Goal: a minimum direct gap of 1.70 eV (within 0.01 eV) for MoS2 (R3m), to be reached by adjusting the number of layers. All runs used r2SCAN+rVV10 in VASP 6.6.1. Geometry: relaxed with r2SCAN+D3(BJ) prior to the calculations recorded here. Settings available for the runs: 1, 2, 3 and 4 layers. Nothing in between could be run.

A first calculation at 1 layer gave 1.82 eV. The first run had used a setting at one end of the range, and its result was too high. Only settings on one side were left, so 2 layers came next. It gave 1.75 eV. Still short of the target after a step in the right direction, so the setting was moved on to 3 layers. Result: 1.69 eV. This result was close enough to the target of 1.70 eV, within the tolerance, and the search was finished.